# A search through crystals of space group I-4m2 for a specific volume per atom

The question is which of 10 crystals of space group I-4m2 has a volume per atom of 12.151 Å³, within 0.500 Å³. The volume per atom is calculated with PBEsol in GPAW 26.7.0, one candidate at a time.

For each candidate the mean atomic mass is already available:

| candidate | mean atomic mass (u) |
|---|---|
| BaNbMnP2 | 69.4 |
| BaSrCu4O4 | 54.3 |
| LaNbSi2O8 | 34.7 |
| Ge5C | 62.5 |
| Al2InP3 | 43.6 |
| ZnCd2Te3 | 112.2 |
| LaTaSi2O8 | 42.0 |
| YInMoSnS8 | 56.2 |
| Zn3SeS2 | 56.5 |
| LaCoCuSi2 | 63.5 |

Looking at earlier results for crystals of space group I-4m2, the ones with a higher mean atomic mass mostly show a larger volume per atom, so the mean atomic mass serves as a guide in the choice.

1. The calculation for YInMoSnS8, the first candidate, gives 24.678 Å³.
2. That is too high, so the next candidate should have a lower mean atomic mass: LaNbSi2O8, with 34.7 u. It gives 11.848 Å³.

So this crystal is the one, found after two runs.